Using r2SCAN in GPAW, I calculate the volume per atom of one candidate at a time until one of 15 crystals that contain hafnium reaches 21.79 Å³, within 0.40 Å³.

The following list shows the mean atomic mass of all candidates, which is available before the search begins.

```
candidate    structure  mean atomic mass (u)
HfTiSi2Ge2          P2                  71.3
MgHfO3             R3c                  50.2
HfTiSi3Ge           C2                  63.9
Hf2SiN4         spinel                  63.0
ZrHfCN            P3m1                  73.9
Hf2SiSnO8           Pm                  52.6
BaZrHfPbO6         I-4                  71.0
HfGe2N4             Pm                  54.3
HfS            WC type                 105.3
ZrHfTi2S8         C222                  51.8
HfTi3Si2Ge2       Pmmm                  65.4
Hf3SnC2          P-3m1                 113.0
Hf2GeSnO8           P2                  56.4
Zr3HfN4           C2/m                  63.5
Hf3Ge2PbC2        Cmm2                 114.0
```

Among crystals that contain hafnium, a higher mean atomic mass mostly goes with a larger volume per atom, as earlier results show. This tells me which candidate to try. I begin the search with HfTiSi2Ge2 and obtain a volume per atom of 15.94 Å³. That is too low, so I turn to a crystal with a higher mean atomic mass: HfS, whose mean atomic mass is 105.3 u. It gives 17.18 Å³. Too low, so the next candidate should have a higher mean atomic mass. I pick Hf3Ge2PbC2, with 114.0 u, which gives 21.81 Å³. Hf3Ge2PbC2 meets the target with 21.81 Å³, after three runs.